The question here is at which number of layers the band gap of B4PN3 (R-3m) reaches 4.37 eV, within 0.03 eV. Calculations with HSE06@PBE in GPAW are used to answer it. All calculations start from structures relaxed earlier with r2SCAN+D3(BJ). Within this work, runs are possible at 1, 2, 3 and 5 layers and at no other settings.

First, 5 layers is tried, giving 3.74 eV. Because the opening run already used the outermost setting and came out too low, the search could move in one direction only. The next run used 3 layers, with the result 3.86 eV. Since the last step did not go far enough, 2 layers comes next, giving 4.04 eV. The last step went the right way but not far enough, so the next run is at 1 layer, further on. It gives 4.39 eV. Here the tolerance is met, and the search stops after four runs in total.